The search covers 14 crystals that contain tantalum, looking for a formation energy of -1.042 eV/atom give or take 0.100 eV/atom. Each candidate is calculated in turn, with r2SCAN in VASP. The mean nearest-neighbour distance of every candidate is already known from earlier calculations. The values are these.

| candidate | mean nearest-neighbour distance (Å) |
|---|---|
| Ta3Si4Ge2 (Fmm2) | 2.691 |
| Ta2CuO6 (Cmmm) | 1.951 |
| TaCoIrRu (Pmmm) | 2.677 |
| Ta2NbC3 (Cmcm) | 2.226 |
| ZrTaNb2N4 (P-6m2) | 2.209 |
| TaW2MoN4 (Amm2) | 2.184 |
| TaTlF8 (Amm2) | 1.993 |
| TaVN2 (P3m1) | 2.012 |
| TaNbWC3 (P3m1) | 2.206 |
| TaAlCo6 (P-6m2) | 2.483 |
| TaCoSi (half-Heusler) | 2.422 |
| TaAl6W (P4/mmm) | 2.702 |
| Ta2Mo5 (I4/mmm) | 2.746 |
| TaNbIr6 (P-6m2) | 2.738 |

In earlier results for crystals that contain tantalum, the formation energy was mostly higher where the mean nearest-neighbour distance was larger. This rule, limited to crystals that contain tantalum, informs the selection.

1. First candidate: Ta2CuO6. It gives -2.528 eV/atom.
2. That is too low, so next comes a crystal with a larger mean nearest-neighbour distance: TaCoSi, at 2.422 Å. It gives -0.622 eV/atom.
3. Joining the last two points with a straight line gives a mean nearest-neighbour distance near 2.318 Å. Ta2NbC3, with 2.226 Å, is nearest among the rest and gives -0.723 eV/atom.
4. Too high. The next candidate should have a smaller mean nearest-neighbour distance, so TaW2MoN4 (2.184 Å) is tried. It gives -0.548 eV/atom.
5. For TaW2MoN4, the result moved away from the target rather than towards it. Mean nearest-neighbour distance is therefore not the whole story. The search continues. Since the value is too high, TaVN2 is chosen for its smaller mean nearest-neighbour distance of 2.012 Å. Its result is -1.105 eV/atom.

This crystal is the one sought. The search is complete after five runs.